There are 12 crystals that contain iron to choose from. The aim is a transverse speed of sound of 3.33 km/s, within 0.07 km/s. Candidates are calculated one after the other with MACE-MPA-0 in MACE 0.3.16. The table below gives the volume per atom of each candidate, taken from earlier calculations.

| candidate | volume per atom (Å³) |
|---|---|
| FeNi2Pd (I4/mmm) | 12.421 |
| FeNi4Pd (P-3m1) | 12.067 |
| Fe5Pt2Os (Cmmm) | 13.255 |
| FeSn2 (P4/mmm) | 20.475 |
| Ga4Fe (Im-3m) | 16.700 |
| Fe3NiCuPt (Pm) | 12.643 |
| FeAu4 (R-3m) | 17.097 |
| MnFe4Co3 (Cmmm) | 11.595 |
| Fe3CoNi8 (Pmmm) | 11.183 |
| CrFe3NiPt (Pm) | 12.463 |
| Mn2FeGe (F-43m) | 11.837 |
| FeNiS4 (P2/m) | 14.019 |

Earlier results for crystals that contain iron show a pattern. Those with a larger volume per atom mostly have a lower transverse speed of sound. This guides the choice of candidates. A first calculation, for FeAu4, gives a transverse speed of sound of 1.04 km/s. This is too low. The next candidate should have a smaller volume per atom. We take Fe3CoNi8, with a volume per atom of 11.183 Å³. It gives 3.44 km/s. Drawing a straight line through the last two points, we expect the target at a volume per atom of roughly 11.454 Å³. We take MnFe4Co3 (11.595 Å³), the nearest remaining. The result is 3.34 km/s. The search is complete after three runs. This is the crystal sought.